This section looks for the biaxial strain in the (10-10) plane at which the strain normal to the plane of Al2GaAsP2 (P3m1) is -1.11 %, within 0.20 %. All runs use PET-OMAD-S in UPET. Calculations can be carried out only at the following settings: -3, -1.5, +1.5 and +3 %.

The first run, at -1.5 %, gives 1.08 %.

Physically, a crystal that is stretched in a plane usually gets thinner across it. The value so far being too high, the next run uses +3 % and produces -1.96 %.

Using a straight line through the last two runs, the estimate is about +1.7 %. The nearest setting, +1.5 %, yields -1.02 %.

That result lies within the tolerance, so the search stops here after three runs.

Below, each run described above appears in the sequence in which it was performed.

\begin{tabular}{lr}
\hline
strain (\%) & normal strain (\%) \\
\hline
-1.5 & 1.08 \\
3 & -1.96 \\
1.5 & -1.02 \\
\hline
\end{tabular}